The search covers 14 crystals that contain sulfur, with the aim of finding a formation energy of -0.210 eV/atom (tolerance 0.030 eV/atom). Candidates were calculated one after another with PBE in the unnamed code. For all candidates, the mean atomic mass is already known and is given in the following table.

| candidate | structure | mean atomic mass (u) |
|---|---|---|
| Cd8TeSe3S4 | Pm | 87 |
| Nb2S5 | Cmmm | 49 |
| Zn2Cd3S5 | Cm | 63 |
| ZrZnCu2S4 | I-4 | 51 |
| MoSnS4 | Imma | 57 |
| Zn7CdTeSe3S4 | Pm | 66 |
| CsK5S6 | Amm2 | 43 |
| Ge3Se2S | Immm | 68 |
| Sn2Se3S | R-3m | 84 |
| ScBSO2 | Cc | 24 |
| Zr2PtSnS8 | C2/c | 63 |
| Mg4ZnHgSe2S4 | Cm | 54 |
| CdHg2S3 | Cmc2_1 | 102 |
| Ge3SnTe2SeS | Pm | 88 |

Within crystals that contain sulfur, earlier results link a higher mean atomic mass to a higher formation energy in most cases. The candidates were chosen on this basis.

For CsK5S6, the first candidate, the calculated formation energy is -0.948 eV/atom. The result is too low. The next candidate, Ge3Se2S, has a higher mean atomic mass (68 u) and gives -0.207 eV/atom. The result matches the target of -0.210 eV/atom within the tolerance, so this is the crystal sought.